Goal: find which of 11 crystals of space group P6_3/mmc has a maximum zone-centre phonon frequency without LO shift of 516.1 cm⁻¹, within 30.0 cm⁻¹. The maximum zone-centre phonon frequency without LO shift is calculated for one candidate at a time with PBEsol in the unnamed plane-wave code. From earlier calculations, volume per atom for each candidate is as follows.

```
candidate  volume per atom (Å³)
Zr2MoN                    15.55
LiYO2                     14.81
Ti2RuC                    12.30
Si                        20.03
LiScO2                    12.33
LiLaO2                    17.50
AlW2N                     12.64
Cu3Ir                     12.11
HfRe2                     16.86
CaGa2                     20.41
BaO                       24.12
```

For crystals of space group P6_3/mmc, earlier calculations found a lower maximum zone-centre phonon frequency without LO shift mostly where the volume per atom is larger. The next candidate is picked on that basis.

HfRe2 is calculated first and gives 255.0 cm⁻¹. To raise the result, the next crystal has a smaller volume per atom: AlW2N, at 12.64 Å³. Its calculation gives 610.2 cm⁻¹. Following a straight line through the last two results, a volume per atom of about 13.76 Å³ should fit. LiYO2, with 14.81 Å³, is the nearest remaining and gives 880.8 cm⁻¹. LiYO2 breaks the rule of thumb: its result lies further from the target. The volume per atom does not settle everything, and the search continues. Since the value is too high, Zr2MoN is tried next for its larger volume per atom of 15.55 Å³. It gives 509.0 cm⁻¹. That meets the target of 516.1 cm⁻¹: Zr2MoN gives 509.0 cm⁻¹.